## The strain along [1-100] under uniaxial stress at which Li2TaNbO6 (R-3) reaches a desired volume per atom

This search asks which strain along [1-100] under uniaxial stress gives Li2TaNbO6 (R-3) a volume per atom of 11.095 Å³, to within 0.008 Å³. Each step is a SevenNet-l3i5 calculation in SevenNet 0.13.0. We can compute the crystal only at -1.5, -0.75, 0, +0.75 and +1.5 %.

The search opens at -0.75 % with a result of 10.991 Å³. The current value is too low. It is known that stretching a crystal usually gives it more volume, so the search shifts to +0.75 % and finds 11.076 Å³.

The change moved the result toward the target but not all the way. A run at +1.5 % gives 11.118 Å³. Between +0.75 % and +1.5 %, which are adjacent settings, the result passes through 11.095 Å³ somewhere, but neither setting lands close enough. +0.75 % gets nearest, at 11.076 Å³. A straight-line estimate places the crossing at about +1.09 %.